## Adjusting share of S replaced by Se to bring HgS (zinc blende) to a target volume per atom

Target for HgS (zinc blende): a volume per atom of 25.841 Å³, within 0.200 Å³. I vary the share of S replaced by Se and calculate each setting with Stillinger-Weber in LAMMPS. Runs are possible at 0, 25, 50, 75 and 100 % only, so I have to work with those points.

At 50 % the first run gives 26.583 Å³. Too high, and the direction is unknown after one run. Second run at 25 %: 25.831 Å³. The result matches the target of 25.841 Å³ closely enough, so I end the search. By interpolation between runs, I put the exact crossing of 25.841 Å³ at about 25.3 %.